The task was to find a crystal with a longitudinal speed of sound of 3.9 km/s, within 0.1 km/s, among 12 crystals of four elements. Calculations used PET-OMat-S in UPET, one crystal after another.

The volume per atom of every candidate was already known from earlier calculations. Here they are.

| candidate | volume per atom (Å³) |
|---|---|
| Zr4Co4BiSb3 (P-43m) | 19.2 |
| Zr2Ti5C3N4 (R3m) | 10.7 |
| Al2In4P3N3 (P3m1) | 19.0 |
| AlIn7Sb2As6 (Pm) | 30.5 |
| HfTi2NbN4 (C2/m) | 10.5 |
| Zr2Ru3MoSi3 (Amm2) | 15.4 |
| ZrHfCN (P3m1) | 12.4 |
| TaMoCN (Pmm2) | 10.7 |
| Zn3Hg5SeS7 (P3m1) | 24.8 |
| AlGa2In2As5 (I-4m2) | 26.0 |
| WMoSi2Ge2 (C2/m) | 14.5 |
| TiAl2W3C2 (P3m1) | 13.5 |

For crystals of four elements, earlier data linked volume per atom and longitudinal speed of sound. A larger volume per atom mostly came with a lower longitudinal speed of sound. That guided which candidate we tried.

A first calculation on Zr2Ru3MoSi3 gave a longitudinal speed of sound of 6.3 km/s.

The result was above the target. We chose AlGa2In2As5, whose volume per atom was larger at 26.0 Å³. It gave 4.4 km/s.

The linear estimate gave a volume per atom of about 28.8 Å³. AlIn7Sb2As6, at 30.5 Å³, was the nearest candidate left. Its result was 3.9 km/s.

This was the crystal we were looking for. The search stopped.